### Finding the thickness of a film with (10-10) faces that gives Li2Mg3Au (P-3m1) the wanted surface energy

We seek the thickness of a film with (10-10) faces at which Li2Mg3Au (P-3m1) attains a surface energy of 0.895 J/m² to within 0.003 J/m², determining it through PBEsol calculations in Quantum ESPRESSO. Because runs can be performed only at 4, 8, 12 and 16.1 Å, the discussion that follows is confined to these settings.

A calculation at 16.1 Å provides the starting value of 0.911 J/m². A value that is too high at the very end of the range leaves only the settings on one side to be tried, and the search accordingly moved to 8 Å, where the result was 0.895 J/m². This lies within the tolerance, and the search ended there.